The aim is to find which of 10 crystals that contain gallium has a maximum zone-centre phonon frequency without LO shift of 664.6 cm⁻¹ to within 20.0 cm⁻¹. Candidates are taken one at a time and calculated with WC in GPAW.

We start from results that are already available. Earlier calculations give the following values of mean nearest-neighbour distance for the candidates.

```json
[
  {"candidate": "AlGaBiSb (P3m1)", "mean nearest-neighbour distance (Å)": 2.69},
  {"candidate": "GaP (wurtzite)", "mean nearest-neighbour distance (Å)": 2.37},
  {"candidate": "GaBN2 (R3m)", "mean nearest-neighbour distance (Å)": 1.65},
  {"candidate": "GaAg (CsCl type)", "mean nearest-neighbour distance (Å)": 2.80},
  {"candidate": "GaAs (wurtzite)", "mean nearest-neighbour distance (Å)": 2.46},
  {"candidate": "AlGaB2As4 (P-42m)", "mean nearest-neighbour distance (Å)": 2.21},
  {"candidate": "CaGa2P2 (P6_3/mmc)", "mean nearest-neighbour distance (Å)": 2.53},
  {"candidate": "SrLiGaP2 (I-4m2)", "mean nearest-neighbour distance (Å)": 2.62},
  {"candidate": "GaBP2 (P-4m2)", "mean nearest-neighbour distance (Å)": 2.11},
  {"candidate": "GaSb (wurtzite)", "mean nearest-neighbour distance (Å)": 2.64}
]
```

In crystals that contain gallium, as earlier results show, the maximum zone-centre phonon frequency without LO shift mostly decreases as the mean nearest-neighbour distance becomes larger. This served as our guide in the search.

The search begins with GaAs. Its maximum zone-centre phonon frequency without LO shift is 268.0 cm⁻¹.

Too low, so we move to a smaller mean nearest-neighbour distance. The candidate AlGaB2As4 has 2.21 Å and gives 604.6 cm⁻¹.

The next candidate is chosen with a straight line through the last two results, which meets the target at a mean nearest-neighbour distance of about 2.17 Å. This is closest to GaBP2 (2.11 Å), which gives 669.7 cm⁻¹.

That matches the target of 664.6 cm⁻¹, and the search stops after three runs.